Candidates: 12 crystals that contain bismuth. Wanted: a formation energy of -1.210 eV/atom, tolerance 0.090 eV/atom. The formation energy is computed candidate by candidate with PBE in CP2K.

Known volumes per atom from earlier calculations, listed by candidate:

```
candidate      structure  volume per atom (Å³)
Sr2TaBiO6           I4/m                 15.26
LaTiBi2O6           P3m1                 15.00
Ga2In2BiP3            Cm                 26.58
AlBiTeO2            I4mm                 19.78
Au2Bi        cubic Laves                 22.03
BiPO5                 Cc                 14.69
Sr2TaBiO6         P4/mmm                 15.77
GaInBi2O6          P-6m2                 15.12
Sr2VBiO6            I4/m                 14.36
Lu3PdPt2Bi3         Imm2                 24.98
ScPb2BiO6          Fm-3m                 14.82
PbBiSbO6            P312                 16.34
```

Among crystals that contain bismuth, a larger volume per atom mostly goes with a higher formation energy. This is known from earlier results. The search uses it to pick candidates.

The first candidate is BiPO5. Its formation energy comes out as -1.363 eV/atom.

That is too low. Next comes a crystal with a larger volume per atom: Sr2TaBiO6 (P4/mmm), at 15.77 Å³. It gives -2.320 eV/atom.

The result for Sr2TaBiO6 (P4/mmm) moved away from the target, against the rule of thumb. The volume per atom is not all that counts. The search goes on. The next candidate, Au2Bi, has a larger volume per atom of 22.03 Å³, since the last result was too low. It gives -0.056 eV/atom.

Drawing a straight line through the last two results gives a volume per atom of about 18.84 Å³. AlBiTeO2, at 19.78 Å³, is the nearest candidate left. Its result is -1.288 eV/atom.

This is the crystal the search was for. The search ends.